Task: find the share of I replaced by Cl at which the band gap of Bi2I5Br (single layer) reaches 3.146 eV, within 0.050 eV. Each trial is a PBEsol calculation in VASP. For this exercise, the available settings are limited to 0, 40, 60, 80 and 100 %.

Starting at 80 %, the result is 3.011 eV.

At this point the result is too low, but one run cannot show the direction. A second run at 60 % yields 2.751 eV.

The last step went the wrong way, so the next run is at 100 %, on the other side. It gives 3.277 eV.

In the end, neither 80 % nor 100 % gives a result within the tolerance, although 3.146 eV lies between their results and the two settings are neighbours. The closer one is 100 %, at 3.277 eV. A straight line through both results hits the target near 90 %.